Search among crystals of two elements for a crystal with a specified maximum zone-centre phonon frequency without LO shift

To identify a crystal with a maximum zone-centre phonon frequency without LO shift of 166.3 cm⁻¹ (tolerance 20.0 cm⁻¹) among 15 crystals of two elements, MACE-MPA-0+D3(BJ) calculations were run in MACE 0.3.16 for one candidate at a time. Earlier calculations had given the volume per atom of every candidate. These values are collected in the following table.

```
candidate           volume per atom (Å³)
PtS2 (CdI2 type)                    18.3
Sb2Se3 (Pnma)                       27.4
YN (rock salt)                      14.5
HfO2 (I4_1/amd)                     14.1
ZrSe2 (CdI2 type)                   24.6
AlP (wurtzite)                      20.2
SnO2 (I4_1/amd)                     13.8
SiSe2 (Ibam)                        28.5
BeSe (zinc blende)                  17.2
RuP2 (Pnnm)                         14.3
InS (R3m)                           27.0
CdTe2 (Pa-3)                        30.3
ZnSb (Pbca)                         24.3
La2O3 (P-3m1)                       16.1
MgCl2 (R-3m)                        21.9
```

Earlier results for crystals of two elements had shown a tendency for those with a larger volume per atom to have a lower maximum zone-centre phonon frequency without LO shift, and the search made use of this.

A first calculation for ZrSe2 yielded a maximum zone-centre phonon frequency without LO shift of 227.6 cm⁻¹. The result was too high, so a crystal with a larger volume per atom was chosen next: InS, with a volume per atom of 27.0 Å³. It gave 301.7 cm⁻¹. The result of InS did not follow the expected trend and moved away from the target. This indicated that the volume per atom did not account for everything, and the search proceeded. Since the value exceeded the target, the next candidate had a larger volume per atom. This was CdTe2 (30.3 Å³), which gave 173.9 cm⁻¹. This crystal was therefore the one sought, and the search ended.